**Matching a wanted ionisation energy within a set of films with (11-20) faces**

This brief records a search among 10 films with (11-20) faces for an ionisation energy of 5.623 eV (tolerance 0.040 eV). Each candidate is calculated in turn with the unnamed code at the r2SCAN level. The structures used here are those obtained from an earlier relaxation with PBE.

Earlier calculations provide the band gap for every candidate, as given in the following table.

```
candidate           crystal structure             film  band gap (eV)
GaAlSb2(11-20)                    R3m            6.6 Å           0.27
Ge2Sn(11-20)                    P-3m1  4.3 Å, H-capped           1.76
CdHgTeSe(11-20)                  P3m1            9.1 Å           1.43
In2SbP(11-20)                    P3m1            8.9 Å           1.26
MgZn3Se2S2(11-20)                P3m1            8.0 Å           2.84
Cs4PBr(11-20)                    R-3m           12.5 Å           0.26
Zn3GeO4(11-20)                    R3m            8.5 Å           1.28
Al2Ga2InSb5(11-20)                R3m            4.5 Å           1.40
GeSn(11-20)                      R-3m  6.6 Å, H-capped           0.97
CoAgO2(11-20)                P6_3/mmc            7.2 Å           0.17
```

Among films with (11-20) faces, a larger band gap has in earlier results mostly gone together with a higher ionisation energy. The search makes use of this tendency. The first candidate is CoAgO2(11-20), with an ionisation energy of 4.731 eV. Being too low, the last result points to a larger band gap. GeSn(11-20), with 0.97 eV, is calculated next and gives 4.854 eV. Since the value falls short of the target, the next candidate has a larger band gap. This is CdHgTeSe(11-20) (1.43 eV), which yields 5.630 eV. This is the crystal that was sought, and the search ends here.